The target is a volume per atom of 11.306 Å³ ± 0.020 Å³ for NbCo3 (Cu3Au type). The biaxial strain in the (001) plane is varied and each setting is evaluated with PET-OMAD-S in UPET. Calculations are available only at the following settings: -3, -2, -1 and 0 %.

Starting at −1 %, the calculation returns 11.432 Å³. The result so far is too high. Given that stretching a crystal usually gives it more volume, −2 % is chosen next and yields 11.299 Å³. As this is within tolerance of the target value, no further runs are needed.